Matching a wanted density among crystals that contain silicon

Can one of 9 crystals that contain silicon reach a density of 6.24 g/cm³? A match within 0.20 g/cm³ counts. We test candidates one after another with PBEsol, run in VASP. For each candidate, the table shows its known mean atomic mass.

<table>
<tr><th>candidate</th><th>mean atomic mass (u)</th></tr>
<tr><td>ZrTi2MoSi4 (Pmmm)</td><td>49</td></tr>
<tr><td>CoRuSi2 (P4mm)</td><td>54</td></tr>
<tr><td>Ti3WSi4 (Pmm2)</td><td>55</td></tr>
<tr><td>ScCuSi (P-62m)</td><td>46</td></tr>
<tr><td>Hf2SiN4 (Imma)</td><td>63</td></tr>
<tr><td>Ti3Si3C5 (Cm)</td><td>26</td></tr>
<tr><td>Ti2V2PdSi3 (Pmmm)</td><td>49</td></tr>
<tr><td>CaAg2SiO4 (I-42m)</td><td>43</td></tr>
<tr><td>Pt2Si3 (P-3m1)</td><td>95</td></tr>
</table>

A rule of thumb guides the next pick. In earlier results for crystals that contain silicon, those with a higher mean atomic mass mostly have a higher density.

For CaAg2SiO4, the first candidate, the density is 5.47 g/cm³. That falls short. Next is ZrTi2MoSi4, whose mean atomic mass is higher at 49 u. The calculation yields 5.46 g/cm³. ZrTi2MoSi4 breaks the rule of thumb. Its result is further from the target. Other things besides the mean atomic mass matter. The search continues. To bring the value up, we need a higher mean atomic mass. Ti3WSi4 has 55 u and gives 6.30 g/cm³. The result is within the tolerance of the target value. This crystal is the answer.